Searching crystals of space group P4_2nm for a target volume per atom

Which of 11 crystals of space group P4_2nm had a volume per atom of 9.62 Å³, within 0.30 Å³? To find out, we calculated the volume per atom of one candidate at a time, using PBE in VASP 6.6.1.

The table below lists the mean atomic mass of each candidate, which was already known before the search.

| candidate | mean atomic mass (u) |
|---|---|
| MgTaNbO6 | 43.79 |
| MnO2 | 28.98 |
| TiTaAlO6 | 39.09 |
| VMn4Si2 | 46.69 |
| TiTaGaO6 | 43.84 |
| TmCr4Sb2 | 88.63 |
| ScCr4Sb2 | 70.92 |
| TiO2 | 26.62 |
| VO2 | 27.65 |
| ScTiTaO6 | 41.09 |
| CrO2 | 28.00 |

From earlier results we knew that, for crystals of space group P4_2nm, the volume per atom mostly rose with the mean atomic mass. So when we needed a larger volume per atom, we looked at candidates with a higher mean atomic mass.

We began with TiTaAlO6 and obtained a volume per atom of 10.60 Å³. This was too high, so next we chose a crystal with a lower mean atomic mass: MnO2, whose mean atomic mass is 28.98 u. It gave 9.42 Å³. That was close enough, and we had found the crystal we were after.